The aim is to find the biaxial strain in the (001) plane that brings the extinction coefficient at 589 nm of PbO2 (rutile) to 0.64, to within 0.01. Each run is a calculation with r2SCAN in VASP. Calculations are available only at 0, +1, +2 and +3 %.

The first run, at 0 %, gives 0.57.

The search began at the end of the range of settings, where the result came out too low. This leaves settings on one side only. With +2 % the calculation gives 0.64.

That is close enough to the target of 0.64, and the search stops here.